# The volume per atom of HfSi5N8 (I-4) as a function of biaxial strain in the (001) plane

A series of PBEsol calculations in GPAW was undertaken to establish the biaxial strain in the (001) plane at which the volume per atom of HfSi5N8 (I-4) lies within 0.008 Å³ of 10.662 Å³. Runs are possible at 0, +1, +2 and +3 % and at no other settings.

The initial run was made at +3 % and produced 10.710 Å³.
The value obtained so far is too high. Since stretching a crystal usually gives it more volume, the next run was made at +1 %, which gives 10.611 Å³.
A linear estimate from the last two results places the target at about +2.0 %. The run was made at +2 %, the closest setting available, and yielded 10.662 Å³.
The search is therefore complete, having required three runs in total.

All of the runs discussed in this section are collected below in chronological order.

```
strain (%)  volume per atom (Å³)
3                         10.710
1                         10.611
2                         10.662
```